**Tuning the volume per atom of LaMnRuSi2 (I-4m2) by varying the strain along [100] under uniaxial stress**

Using VASP 6.6.1 with PBEsol, we search for the strain along [100] under uniaxial stress at which the volume per atom of LaMnRuSi2 (I-4m2) equals 17.04 Å³ within 0.01 Å³. The runs are restricted to -1.5, 0, +1.5 and +3 %, and no other settings can be used.

The first run, at +3 %, gives 17.20 Å³. At this stage the value is too high. We know that stretching a crystal usually gives it more volume, so we move to 0 % and obtain 17.04 Å³. This result is close enough to the target, so no further runs are needed.